Question: at which share of Ni replaced by Pt does the volume per atom of FeNi (R-3m) reach 12.3 Å³, within 0.1 Å³? Calculations with PBE in the unnamed code answer it. Runs are possible only at the following settings: 0, 33.3, 66.7 and 100 %.

The first run, at 0 %, gives 11.3 Å³.
With the first run at the edge of the range already too low, the remaining candidates all lie on one side. The next is 33.3 %, with 12.3 Å³.
This matches the target of 12.3 Å³ within the tolerance, so the search ends after two runs.